The question for Sc (hcp) is at which uniaxial strain along z its volume per atom reaches 24.51 Å³, within 0.06 Å³. We answer it with PBE calculations in the unnamed code. We cannot choose the setting freely, because runs are possible only at -0.63, 0, +2.2 and +4.76 %.

The search begins at 0 %, where the value is 24.65 Å³. As stretching a crystal usually gives it more volume, and the present value is too high, the search moves towards −0.63 %. With this setting we obtain 24.49 Å³. With this value inside the tolerance, the search is complete after two runs.